The question addressed here is the strain along [010] under uniaxial stress needed for the volume per atom of SiC (Cm) to reach 10.95 Å³ within 0.01 Å³. It is answered by PBE calculations run in CP2K. Calculations are available only at -0.8, 0, +0.8 and +1.6 %.

The search starts at +0.8 %, where the result is 11.05 Å³.

It is known that stretching a crystal usually gives it more volume. Given a result that is too high, the search continued with 0 %, which gave 11.00 Å³.

A linear estimate from the last two runs places the target near -0.80 %. The closest setting that can be used is -0.8 %, and it yields 10.95 Å³.

This lies within the tolerance, and the search ends after three runs.